Which of 13 crystals that contain phosphorus has a transverse speed of sound of 3.38 km/s, within 0.05 km/s? We calculate the transverse speed of sound for one candidate at a time, with r2SCAN in VASP. For each candidate, earlier calculations provide the volume per atom. We list these values below.

```
candidate           volume per atom (Å³)
Ga4AsP3 (I-42m)                    20.81
AlIn3P4 (P-43m)                    24.27
KSnP (P6_3mc)                      29.58
Al3GaAs3P (R3m)                    22.22
SrCd2P2 (P-3m1)                    24.02
TaP (I4_1md)                       15.76
Al3InP4 (P-43m)                    21.65
TaNbP2 (Imm2)                      15.84
AlCdPS (R3m)                       22.48
GaPO4 (I-4)                        14.95
GaInP2 (P-4m2)                     22.87
Y3InP4 (Pm-3m)                     22.72
In3AgP2Te2 (P-4m2)                 29.59
```

Earlier results for crystals that contain phosphorus show that those with a larger volume per atom mostly have a lower transverse speed of sound. We use this to guide the choice. First we calculate KSnP. We get 2.45 km/s. Too low. Al3InP4 has a smaller volume per atom, 21.65 Å³. Its result is 3.91 km/s. A straight line through the last two results puts the target at a volume per atom of about 24.53 Å³. AlIn3P4 comes nearest among those left, with 24.27 Å³. It gives 2.99 km/s. We draw a straight line through the last two points. It predicts the target near a volume per atom of 23.16 Å³. The closest remaining candidate is GaInP2 (22.87 Å³). Its result is 3.12 km/s. We need a higher value, so we move to a smaller volume per atom. Al3GaAs3P has 22.22 Å³ and gives 3.52 km/s. We need a lower value, so we move to a larger volume per atom. Y3InP4 has 22.72 Å³ and gives 3.41 km/s. That matches the target of 3.38 km/s, and we stop here after six runs.